Calculations with vdW-DF-cx in SIESTA 5.4.2, done one candidate at a time, are used to find which of 12 crystals that contain indium has a Young's modulus of 105.28 GPa within 2.00 GPa.

Earlier calculations give the volume per atom of each candidate, as listed below.

| candidate | volume per atom (Å³) |
|---|---|
| LiIn2Ir (Heusler) | 17.24 |
| YIn3 (Cu3Au type) | 24.15 |
| GaIn3Sb2As2 (R3m) | 30.82 |
| InWO4 (Cmmm) | 12.31 |
| InAs (zinc blende) | 29.09 |
| GaInS2 (R3m) | 24.06 |
| In2AsP (P-4m2) | 27.65 |
| In2CdSiAs4 (I-42m) | 26.68 |
| LiIn2Pt (Heusler) | 17.88 |
| InP (zinc blende) | 26.11 |
| InP (wurtzite) | 26.20 |
| Sc2GaInS6 (R3) | 20.74 |

Earlier results for crystals that contain indium show that those with a larger volume per atom mostly have a lower Young's modulus. This guides the choice among the candidates.

The search opens with GaIn3Sb2As2, whose Young's modulus comes out as 53.95 GPa.

With the result too low, GaInS2 is chosen for its smaller volume per atom of 24.06 Å³. It returns 48.27 GPa.

GaInS2 does not follow the rule of thumb: its result lies further from the target. The volume per atom is only part of the picture. Since the result falls short of the target, LiIn2Ir follows, its volume per atom being smaller at 17.24 Å³. The result is 105.19 GPa.

Here the crystal that was looked for is found, and no further candidates are needed.